The question was at which biaxial strain in the (0001) plane the in-plane stress of Y2GeSb2Te7 (P3m1) reached 1.001 GPa, within 0.200 GPa. I answered it with calculations using rev-vdW-DF2 in VASP. Only the settings -3, -1.5, +1.5 and +3 % were available for runs, so I could not check anything in between.

My first run was at −3 %. It gave −2.386 GPa. The result so far was too low, and more stretching needs more tensile stress. That pointed to −1.5 % as the next setting, which gave −1.130 GPa.

A straight line through the last two runs reached the target at about +1.0 %. The nearest available setting was +1.5 %, which gave 1.008 GPa. That was within the tolerance of the target, so the search stopped there.